The question is at which pressure the mean nearest-neighbour distance of KNaAl2Ge2 (P4mm) reaches 2.73 Å, within 0.01 Å. This is answered by calculations with PBEsol in VASP. Apart from 0, 2, 4, 6 and 8 GPa, no settings are accessible to the runs.

The initial run was done at 0 GPa and yields 2.81 Å. The value so far is too high. Since pressure usually brings the atoms closer together, the next run uses 2 GPa, which gives 2.78 Å. The linear estimate based on the last two points is about 5.3 GPa. Since 6 GPa is the nearest setting that can be used, it was run next and yields 2.73 Å. The result is close enough to the target of 2.73 Å, and three runs were needed in total.